### Screening films with (311) faces for a target surface energy

Among 13 films with (311) faces, I am looking for one with a surface energy of 0.4 J/m², within 0.1 J/m². I calculate the surface energy one candidate at a time with PBEsol in VASP.

The table below gives the mean nearest-neighbour distance of each candidate, as known from earlier calculations.

| candidate | crystal structure | film | mean nearest-neighbour distance (Å) |
|---|---|---|---|
| NiSi2(311) | fluorite | 8.1 Å | 2.289 |
| Sr(311) | bcc | 5.1 Å | 3.958 |
| Mg(311) | fcc | 6.8 Å | 3.087 |
| Au(311) | fcc | 11.1 Å | 2.808 |
| Na2Te(311) | antifluorite | 8.7 Å | 2.934 |
| La(311) | fcc | 10.8 Å | 3.505 |
| Li2Te(311) | antifluorite | 11.8 Å | 2.667 |
| Co(311) | fcc | 10.4 Å | 2.387 |
| NiCu2(311) | fluorite | 11.4 Å | 2.310 |
| CoSi2(311) | fluorite | 4.8 Å | 2.256 |
| Al(311) | fcc | 8.5 Å | 2.754 |
| Al2Pd(311) | antifluorite | 5.3 Å | 2.474 |
| Cu(311) | fcc | 10.7 Å | 2.473 |

I used a trend from earlier results for films with (311) faces. Those with a larger mean nearest-neighbour distance mostly have a lower surface energy.

First I calculated CoSi2(311), and the surface energy is 2.3 J/m². Above target, so the next candidate is Sr(311), with a larger mean nearest-neighbour distance of 3.958 Å. It gives 0.4 J/m². I therefore ended the search here, since this is the crystal I set out to find.